# Tuning the mean nearest-neighbour distance of Li2S (P6_3/mmc) by thickness of a film with (11-20) faces

To find out which thickness of a film with (11-20) faces brought the mean nearest-neighbour distance of Li2S (P6_3/mmc) to 2.2950 Å (within 0.0006 Å), I did a series of calculations in SIESTA with LDA. Runs were possible at 3.9, 5.8, 7.8 and 9.7 Å and at no other settings.

At 3.9 Å, the first result was 2.3271 Å.

The result from the first run, made at an end setting, was too high. Because no setting existed past that end, the search could only continue in one direction, and 5.8 Å gave 2.2994 Å.

The result had moved toward the target without reaching it, so I pushed on to 7.8 Å and got 2.2963 Å.

Still not far enough, though the direction was right, so I continued to 9.7 Å. That gave 2.2948 Å.

With that run inside the tolerance, the search was complete after four runs.